Selecting from crystals of four elements by Debye temperature

Target: a Debye temperature of 382.74 K within 20.00 K, among 12 crystals of four elements. Each candidate is calculated in turn with PET-OMAD-S+D3(BJ) in UPET 0.3.1. Each candidate with its mean atomic mass, known beforehand:

```
candidate    structure  mean atomic mass (u)
Mg3Bi2S2Cl8       C2/m                  55.9
Al4B3As6N          R3m                  43.1
GaAg2BTe4          I-4                 100.8
MgZn5Te3S3        P3m1                  69.2
AlInBN3             Cm                  32.4
InCuW2O8            P2                  56.2
ScSbTe2Se       P2_1/m                 100.2
Sc2AlGa2N5         R3m                  32.6
ZrHf3Si4Se4       I4mm                  87.9
AlGaInAs3           Cm                  72.7
LuScV2O8         I-4m2                  37.5
In4SbAs2P        P-42m                  95.2
```

Previous results for crystals of four elements mostly pair a higher mean atomic mass with a lower Debye temperature, and candidates are chosen accordingly.

Starting with In4SbAs2P: Debye temperature 227.31 K. Since the result falls short, the next pick has a lower mean atomic mass: AlGaInAs3 at 72.7 u, yielding 284.35 K. By a straight line through the last two results, the target lies near a mean atomic mass of 33.9 u. Sc2AlGa2N5, at 32.6 u, comes nearest and gives 816.10 K. A straight line through the last two results gives a mean atomic mass of about 65.3 u. The nearest candidate left, MgZn5Te3S3 with 69.2 u, gives 257.45 K. Linear estimate: mean atomic mass of about 61.0 u. Closest remaining candidate InCuW2O8 (56.2 u) gives 368.91 K. This crystal is the one looked for, and the search ends here.